The aim is to find the biaxial strain in the (110) plane at which NaCl (rock salt) has a band gap of 4.946 eV, within 0.010 eV. Each run is a PBE calculation in SIESTA. The available settings are -1.2, 0, +1.2 and +2.4 %, and no others can be run.

The first setting is -1.2 %, and it gives 5.065 eV. The result of the first run, taken at an end of the available settings, is too high. This leaves the settings on one side only. With +1.2 %, the calculation gives 4.952 eV. That meets the target within the tolerance, so the search finishes with two runs.